For Ti2SnPb3O9 (Pm), the strain along [010] under uniaxial stress is sought at which the transverse strain comes to 0.373 % within 0.080 %. The runs use PBE in VASP. Calculations are available only at the following settings: -1.6, -0.8, +0.8 and +1.6 %.

At +1.6 %, the first run yields -0.800 %. Because a crystal that is stretched in one direction usually shrinks across it and the value so far is too low, -0.8 % is the setting to try next. It gives 0.396 %. With this value inside the tolerance, the search is complete after two runs. Interpolation between the runs places exactly 0.373 % at about -0.754 %.